## Target density of Co (hcp) and the corresponding biaxial strain in the (0001) plane

This memo sets out a search for the biaxial strain in the (0001) plane giving Co (hcp) a density of 9.600 g/cm³ within 0.020 g/cm³, using PBEsol calculations in VASP 6.6.1. The settings that can be calculated are -1.6, -0.8, 0, +0.8 and +1.6 %. Values in between cannot be run.

At 0 % the result is 9.504 g/cm³. It is known that stretching a crystal usually lowers its density. As the present value is too low, the next run uses −1.6 %, which returns 9.711 g/cm³. A straight line through the last two runs reaches the target at about −0.74 %. The nearest available setting is −0.8 %, which gives 9.600 g/cm³. This meets the target of 9.600 g/cm³ within tolerance. The search is complete after three runs.

The following table summarises every run, in the sequence in which each was made.

```
strain (%)  density (g/cm³)
0                     9.504
−1.6                  9.711
−0.8                  9.600
```